Among 9 crystals of space group P-6m2 that contain sulfur, one with a shear modulus of 15.8 GPa is sought. The tolerance is 0.9 GPa. Calculations use SevenNet-l3i5 in SevenNet and cover one candidate per run.

Known values of the formation energy from earlier calculations are listed for all candidates.

| candidate | formation energy (eV/atom) |
|---|---|
| Na4CaCS | -0.025 |
| Y4As2S3 | -1.602 |
| Ti2S2O | -1.861 |
| La2HS2F | -2.347 |
| Y4SbAsS3 | -1.505 |
| La2HSeSF | -2.310 |
| AlGaIn2S6 | -0.592 |
| Mg3CuS4 | -1.006 |
| Y4Sb2S3 | -1.474 |

Guide for the search: earlier results for crystals of space group P-6m2 that contain sulfur. In these, the shear modulus is mostly lower where the formation energy is higher.

Run 1: Y4As2S3. Result: 23.1 GPa. The value lies above the target. So the next candidate should have a higher formation energy. Mg3CuS4 is chosen, at -1.006 eV/atom. Its result is 15.9 GPa. The condition is fulfilled by this crystal. No further candidates are examined.